### Finding a crystal with a chosen density among crystals that contain gold

Which of 9 crystals that contain gold has a density of 8.275 g/cm³, within 0.200 g/cm³? To answer this, candidates are calculated one after another with PET-OMAD-S in UPET. Below, the table lists the mean atomic mass of each candidate, which is already known.

```
candidate              mean atomic mass (u)
CuAu3Sn2 (Immm)                      148.65
AlAu2 (I4/mmm)                       140.31
Au3Sn (Fm-3m)                        177.41
InAuBi (half-Heusler)                173.59
LiZn2Au (Heusler)                     83.67
AuC6 (P6/mmm)                         38.43
Sc3Au2Pt (P-3m1)                     120.65
ScAuO2 (R-3m)                         68.48
Nb3Au (Pm-3n)                        118.92
```

Among crystals that contain gold, a higher mean atomic mass has mostly come with a higher density in earlier results. The search used this to decide which candidate to try.

We start with InAuBi, which gives a density of 11.108 g/cm³. Because this is too high, we move to a lower mean atomic mass and calculate AlAu2, whose mean atomic mass is 140.31 u. This gives 14.475 g/cm³. The result for AlAu2 moved away from the target, against the rule of thumb, so the mean atomic mass is not all that counts. The search continues. Since the value is too high, the next candidate is ScAuO2, with a lower mean atomic mass of 68.48 u. Its result is 8.401 g/cm³. This is within the tolerance, and the search ended after three runs with this crystal.